### Finding the biaxial strain in the (010) plane that gives V2CdO6 (C2/m) the wanted band gap

We look for the biaxial strain in the (010) plane at which V2CdO6 (C2/m) has a band gap of 2.301 eV, within 0.010 eV, and run AM05 calculations in SIESTA 5.4.2 to find it. We can run the calculations only at 0, +1, +2 and +3 %.

At 0 %, the first calculation yields 2.172 eV. We begin at the edge of the range and get a value that is too low. This leaves one direction open, so we continue with +2 % and obtain 2.306 eV. This lies within the tolerance, so the search stops here after two runs.